### Screening crystals that contain magnesium for one particular minimum direct gap

Here are 13 crystals that contain magnesium. We want one whose minimum direct gap comes to 0.9 eV, within 0.1 eV. Candidates are calculated one after another with PBE+U in SIESTA 5.4.2. Before these calculations, the structures had already been relaxed with PBEsol. For every candidate, the mean atomic mass is already known:

```json
[
  {"candidate": "Mg2SnO4", "structure": "P-3m1", "mean atomic mass (u)": 33},
  {"candidate": "MgZnIr4O8", "structure": "F-43m", "mean atomic mass (u)": 70},
  {"candidate": "Mg4ZrSnO8", "structure": "F-43m", "mean atomic mass (u)": 31},
  {"candidate": "MgZnRh4O8", "structure": "F-43m", "mean atomic mass (u)": 45},
  {"candidate": "MgHfO3", "structure": "I4/mcm", "mean atomic mass (u)": 50},
  {"candidate": "Mg2TiO4", "structure": "P-3m1", "mean atomic mass (u)": 23},
  {"candidate": "MgZnCo4O8", "structure": "F-43m", "mean atomic mass (u)": 32},
  {"candidate": "Mg2SiO4", "structure": "P-3m1", "mean atomic mass (u)": 20},
  {"candidate": "Mg4SiSnO8", "structure": "F-43m", "mean atomic mass (u)": 27},
  {"candidate": "Mg4TiSnO8", "structure": "F-43m", "mean atomic mass (u)": 28},
  {"candidate": "MgTiO3", "structure": "I4/mcm", "mean atomic mass (u)": 24},
  {"candidate": "Mg2GeO4", "structure": "P-3m1", "mean atomic mass (u)": 26},
  {"candidate": "MgMn2O4", "structure": "Fddd", "mean atomic mass (u)": 28}
]
```

In earlier results for crystals that contain magnesium, those with a higher mean atomic mass mostly had a smaller minimum direct gap. This rule shapes which candidate comes next. The first calculation is for MgTiO3. It yields 2.8 eV. This is above the target. A candidate with a higher mean atomic mass should help, and MgZnRh4O8 has one, at 45 u. Its result is 0.9 eV. This crystal matches 0.9 eV closely enough. The search is over.